The task is to find the volume per atom at which Zn (Pm-3m) has a pressure of 1.4 GPa, to within 0.3 GPa. Each run uses BLYP in the unnamed plane-wave code. Runs can only be done at 17.877, 19.481, 20.293, 21.104 and 21.916 Å³. Nothing in between is available.

The search begins at 21.916 Å³, with a result of −1.8 GPa. We know that a smaller volume means a higher pressure. With the value so far too low, the next setting to try is 21.104 Å³. It gives −1.0 GPa. The value moved toward the target without reaching it. Going further, to 19.481 Å³, gives 1.3 GPa. This lies within the tolerance, and the search ends.